### Matching a wanted mean nearest-neighbour distance among crystals of four elements

Among 12 crystals of four elements, I looked for a mean nearest-neighbour distance of 2.45 Å to within 0.02 Å, calculating one candidate at a time with GFN1-xTB in tblite.

The table gives the mean atomic mass of each candidate, which I knew beforehand:

```json
[
  {"candidate": "GaIn2BP4 (P-4m2)", "mean atomic mass (u)": 54.26},
  {"candidate": "Si4Ge3SnC2 (Imm2)", "mean atomic mass (u)": 47.30},
  {"candidate": "B4SbAs2P (R3m)", "mean atomic mass (u)": 43.23},
  {"candidate": "Al4GaAs2P3 (Imm2)", "mean atomic mass (u)": 42.04},
  {"candidate": "Al5GaAs5P (Pmm2)", "mean atomic mass (u)": 50.85},
  {"candidate": "Al5Ga3B2As10 (R3m)", "mean atomic mass (u)": 55.75},
  {"candidate": "Ga2In2AsN3 (Pmm2)", "mean atomic mass (u)": 60.75},
  {"candidate": "GaIn5SbP5 (Pmm2)", "mean atomic mass (u)": 76.70},
  {"candidate": "In4BAsP4 (Imm2)", "mean atomic mass (u)": 66.89},
  {"candidate": "AlB3P2N2 (R3m)", "mean atomic mass (u)": 18.67},
  {"candidate": "GaIn5As5P (P3m1)", "mean atomic mass (u)": 87.45},
  {"candidate": "Ti3WCN3 (P3m1)", "mean atomic mass (u)": 47.68}
]
```

Earlier results offer a useful hint for crystals of four elements. Those with a higher mean atomic mass mostly also have a larger mean nearest-neighbour distance, so I chose with that in mind. First up is AlB3P2N2, with a mean nearest-neighbour distance of 1.82 Å. That is too low, so next comes a crystal with a higher mean atomic mass: In4BAsP4, with 66.89 u. It gives 2.45 Å. That value is what I was looking for, so the search ends with this crystal.